### Setting the surface energy of NbVN2 (P3m1) through the choice of thickness of a film with (11-20) faces

Find the thickness of a film with (11-20) faces for which the surface energy of NbVN2 (P3m1) is 1.69 J/m², to within 0.01 J/m². The surface energy comes from PBEsol calculations in GPAW. The available settings are 4.6, 6.1, 7.7 and 9.2 Å. There are no runs at any other setting.

The first run is at 7.7 Å and gives 1.65 J/m². That is too low, and one run does not tell us which way to go. So a second run at 9.2 Å: it gives 1.69 J/m². This lies within the tolerance of the target, and the search is done.